# Searching crystals of 5 elements for a crystal with a target band gap

Goal: a band gap of 2.071 eV (tolerance 0.100 eV) among 16 crystals of 5 elements. Method: PBEsol in GPAW, one candidate per run. The table below gives the formation energy of each candidate, taken from earlier calculations.

| candidate | structure | formation energy (eV/atom) |
|---|---|---|
| LiZnPTe2Se2 | C2 | -0.328 |
| CsRbNaYCl6 | F-43m | -2.193 |
| Al2GaInTe2Se2 | C2 | -0.320 |
| ZnHgSiSe2S2 | C2 | -0.486 |
| RbPbIBrCl | Pmmm | -1.306 |
| BaSrHfTiO6 | P4/mmm | -3.286 |
| Zn4Ge2SnPbAs8 | C2 | -0.090 |
| MnFe3CoNiPt2 | Pmm2 | -0.051 |
| Mg2Pb4TeSe4S | Amm2 | -0.661 |
| GaAg2BTe2Se2 | C2 | -0.117 |
| Zn3CdTe2SeS | Amm2 | -0.509 |
| CuAgHgPbS4 | I-4 | -0.197 |
| NiPd6PtSi4Ge4 | Cm | -0.542 |
| Co2NiPdSi3Ge | Pm | -0.542 |
| ReWMo2As4P4 | P1 | -0.327 |
| CaMgInAgSe4 | I-4 | -0.903 |

Earlier results for crystals of 5 elements show that those with a higher formation energy mostly have a smaller band gap. I use this to guide the choice.

1. I began with MnFe3CoNiPt2, whose band gap I calculated as 0.000 eV.
2. To bring the value up, I picked RbPbIBrCl, with a lower formation energy (-1.306 eV/atom), and got 1.159 eV.
3. Linear estimate: formation energy of about -2.294 eV/atom. Nearest remaining candidate: CsRbNaYCl6, -2.193 eV/atom. Result: 5.047 eV.

I stopped after three runs without finding the crystal. Given the search rule and my results, its formation energy should lie between -2.193 eV/atom and -1.306 eV/atom, and every untried candidate falls outside that range. The best I reached was 1.159 eV for RbPbIBrCl.